For Si7Ge (R-3m), we search for the biaxial strain in the (0001) plane that gives a density of 2.56 g/cm³ within 0.01 g/cm³. The runs use LDA in SIESTA 5.4.2. Calculations are available only at 0, +0.8, +1.6 and +2.4 %.

At 0 %, the result is 2.59 g/cm³. The current result is too high. It is known that stretching a crystal usually lowers its density. The search therefore moves to +1.6 %, which gives 2.53 g/cm³. The last two runs suggest, by a straight line, about +0.80 %. The closest setting we can use is +0.8 %. It yields 2.56 g/cm³. This meets the target of 2.56 g/cm³: at +0.8 %, the value is 2.56 g/cm³. The search took three runs.